Finding the biaxial strain in the (0001) plane that gives PtSnS4 (P3m1) a set density

The task: find the biaxial strain in the (0001) plane that gives PtSnS4 (P3m1) a density of 5.969 g/cm³, within 0.006 g/cm³. We calculate with PBE+D3(BJ) in VASP. Only a fixed set of settings is available: -0.8, 0, +0.8 and +1.6 %.

Run one uses −0.8 % and yields 6.013 g/cm³. Here stretching a crystal usually lowers its density. Our result is too high, so +0.8 % is the sensible next step. It yields 5.926 g/cm³.

A straight line through the last two runs reaches the target at about +0.01 %. The nearest available setting is 0 %. It gives 5.970 g/cm³. We are within the tolerance now, and the search stops after three runs.

Each run from the steps above has one row in the table. The rows follow the order of the runs.

```
strain (%),density (g/cm³)
-0.8,6.013
0.8,5.926
0,5.970
```